# A crystal with a wanted transverse speed of sound among crystals that contain vanadium

We are given 10 crystals that contain vanadium and need one with a transverse speed of sound of 1.9 km/s, to within 0.1 km/s. Candidates are calculated one by one using PET-OMat-S in UPET.

The mean atomic mass of each candidate is already known and listed below.

```
candidate             mean atomic mass (u)
HfV2WO8 (P2)                         49.35
VCuGe2O6 (R3)                        35.57
TaV2N3 (P-6m2)                       54.14
VPtSi (half-Heusler)                 91.37
NbVO4 (I4_1md)                       34.64
Ti2VMn4W (R-3m)                      68.78
Zr3VC4 (Pm-3m)                       46.58
V2CrRh5 (Cm)                         83.55
KVSe2 (R3m)                          62.00
VMn4Cr2W (R-3m)                      69.82
```

Among crystals that contain vanadium, earlier results show that the transverse speed of sound is mostly lower where the mean atomic mass is higher. This rule guides the search. We begin with VMn4Cr2W and obtain 3.2 km/s. To bring the result down, the search picks a crystal with a higher mean atomic mass: VPtSi (91.37 u). It gives 1.9 km/s. Since this crystal meets the target, the search is complete after two runs.